To find the biaxial strain in the (001) plane that gives ZrNbPb2O6 (P4/mmm) a volume per atom of 13.413 Å³ (within 0.050 Å³), we ran a series of PET-MAD-S 1.6 calculations in UPET 0.3.1. Keep in mind that the calculations are available at -4.5, -3, -1.5 and 0 % and at no other settings.

The first run, at −1.5 %, gives 13.529 Å³.
At this point the result is too high. It is known that stretching a crystal usually gives it more volume. Following that, the next run uses −3 %, and the value there is 13.262 Å³.
This search finds no acceptable setting. The results for the adjacent settings −3 % and −1.5 % lie on either side of 13.413 Å³, and both fall outside the tolerance. −1.5 % is closer, with 13.529 Å³. By linear interpolation, the target corresponds to roughly −2.2 %.